Reaching a wanted strain normal to the plane in AlCu2Ag2 (R3m): a scan of the biaxial strain in the (0001) plane

Using PBEsol in VASP, we search for the biaxial strain in the (0001) plane that gives AlCu2Ag2 (R3m) a strain normal to the plane of -1.2 %, within 0.1 %. At settings other than -1.6, -0.8, +0.8 and +1.6 %, no runs could be done.

The search begins at -0.8 %, and the result there is 0.7 %. Up to this point the value was too high. It is known that a crystal that is stretched in a plane usually gets thinner across it, so the search moved to +1.6 % and obtained -1.3 %. The result lies close enough to -1.2 % to count as a match, and the search stopped here. By interpolation between the runs, exactly -1.2 % corresponds to about +1.480 %.